Search among crystals of space group P4_2/mnm for a given density of states near the Fermi level

Among 9 crystals of space group P4_2/mnm, a crystal with a density of states near the Fermi level of 0.51 states/eV per atom is sought, within a tolerance of 0.02 states/eV per atom. Each candidate is calculated in turn, with PBEsol in GPAW 26.7.0.

Earlier calculations provide the mean nearest-neighbour distance for every candidate, as given in the following table.

\begin{tabular}{lr}
\hline
candidate & mean nearest-neighbour distance (Å) \\
\hline
BiO2 & 2.2188 \\
Au2C & 2.1294 \\
CuF2 & 2.0130 \\
WSe2 & 2.4773 \\
Ir & 2.6440 \\
FeF2 & 2.0229 \\
NbO2 & 2.0089 \\
WS2 & 2.3563 \\
SbO2 & 2.1252 \\
\hline
\end{tabular}

For crystals of space group P4_2/mnm, previous results indicate that the density of states near the Fermi level is mostly higher when the mean nearest-neighbour distance is larger. This is used to order the candidates.

1. For WSe2, the first candidate, the calculation gave 0.61 states/eV per atom.
2. The result exceeds the target. The next candidate is therefore WS2, whose mean nearest-neighbour distance is smaller at 2.3563 Å. Its result was 0.53 states/eV per atom.

The result matches the target of 0.51 states/eV per atom, so this is the crystal that was looked for. The search took two runs.